# A screen of films that contain oxygen by electron affinity

This part of the data set asks which of 11 films that contain oxygen has an electron affinity of 4.58 eV, within 0.10 eV. The electron affinity is calculated for one candidate at a time with PBEsol in Quantum ESPRESSO. Listed below is the mean nearest-neighbour distance for each candidate, known from calculations carried out earlier.

| candidate | crystal structure | film | mean nearest-neighbour distance (Å) |
|---|---|---|---|
| SrHfO3(001) | Pnma | 11.5 Å | 2.0969 |
| NbGaO4(100) | C2/m | 17.9 Å | 1.8899 |
| MgO(110) | rock salt | 11.9 Å | 2.0529 |
| ZnCoSO(11-20) | P3m1 | 3.4 Å | 1.9382 |
| In2CuAuO4(010) | C2/m | 6.6 Å | 1.9716 |
| BaZnO2(10-10) | P3_121 | 6.8 Å | 2.0504 |
| Ag2O(111) | Pn-3m | 8.2 Å | 2.0497 |
| SrMg4PbC2O2(11-20) | – | 8 Å, Pb at the surface | 2.1144 |
| ZnSnO3(0001) | R-3 | 9.4 Å | 1.9751 |
| La3YO6(010) | Cm | 5.8 Å | 2.2390 |
| SnSiO4(010) | P2_1/c | 9.1 Å | 1.7875 |

Among films that contain oxygen, earlier results suggest that the electron affinity mostly falls as the mean nearest-neighbour distance rises. The search uses this to choose the next candidate.

MgO(110) is calculated first, with a result of 2.54 eV. To bring the result up, the search picks a crystal with a smaller mean nearest-neighbour distance: ZnCoSO(11-20) (1.9382 Å). It gives 4.87 eV. Drawing a straight line through the last two points gives a mean nearest-neighbour distance of roughly 1.9525 Å for the target, and the nearest remaining candidate, In2CuAuO4(010) (1.9716 Å), yields 4.51 eV. The search stops here, since this crystal is the one that was looked for.